We seek the biaxial strain in the (001) plane at which KNO3 (Pnma) has a minimum direct gap of 2.628 eV, to within 0.006 eV, and we use LDA in SIESTA 5.4.2 to find it. The setting must come from the list 0, +1, +2 and +3 %, as these are the only values at which a run is possible.

We begin at 0 % and obtain 2.582 eV. An extreme setting starts the search, and its result falls short of the target. This leaves candidates on one side only. Among them, +2 % comes next and gives 2.665 eV. Drawing a straight line through the last two results, we expect the target at about +1.1 %. The nearest setting we can use is +1 %, which yields 2.626 eV. The result is close enough to the target of 2.628 eV, so no further run is needed.